The aim is to find the strain along [100] under uniaxial stress that brings the uniaxial stress of TaCoIrRu (Pmmm) to -3.656 GPa, within a tolerance of 0.400 GPa. The calculations are carried out with r2SCAN in GPAW 26.7.0. Only the settings -1.6, -0.8, +0.8 and +1.6 % were available for the calculations.

The series began at +1.6 %, with a result of 3.818 GPa. It is known that more stretching needs more tensile stress. As the present value is too high, the search moved to -0.8 %, which gave -1.904 GPa. According to a linear estimate based on the last two runs, the target lies at about -1.53 %. The nearest possible setting is -1.6 %, and it gave -3.809 GPa. This result falls within the accepted tolerance around the target of -3.656 GPa. No further setting was tested.